Goal of this search: a mean nearest-neighbour distance of 2.439 Å for GdN (rock salt), with a tolerance of 0.003 Å. The setting varied is pressure. Calculations use SevenNet-l3i5 in SevenNet. For this search, the available settings are 0, 4, 8 and 12 GPa. Values in between cannot be calculated.

At 0 GPa, the first run gives 2.494 Å. Here the result is too high. It is known that pressure usually brings the atoms closer together. Following this, we try 8 GPa. It yields 2.455 Å.

The linear estimate from the last two runs is 11.3 GPa. Nearest to that is 12 GPa, which gives 2.439 Å. The result matches 2.439 Å within the tolerance. We stop here.